# Dependence of the mean nearest-neighbour distance of NiPtSi2 (Pm) on biaxial strain in the (001) plane

Sought: the biaxial strain in the (001) plane that gives NiPtSi2 (Pm) a mean nearest-neighbour distance of 2.3259 Å ± 0.0007 Å. Method: PBEsol. Program: VASP. Calculations are available only at -1.6, -0.8, 0, +0.8 and +1.6 %.

An initial calculation at 0 % gives 2.3304 Å. It is known that stretching a crystal usually moves its atoms apart. As the value so far is too high, the search continued with −1.6 %. The result was 2.3240 Å. A straight line through the last two results puts the target near −1.13 %. At −0.8 %, the nearest setting available, the value is 2.3274 Å. Neither −1.6 % nor −0.8 % gives a result within the tolerance, although the target 2.3259 Å lies between their results and no setting lies between them. The better of the two is −0.8 %, at 2.3274 Å. The linear estimate for the target is about −1.15 %.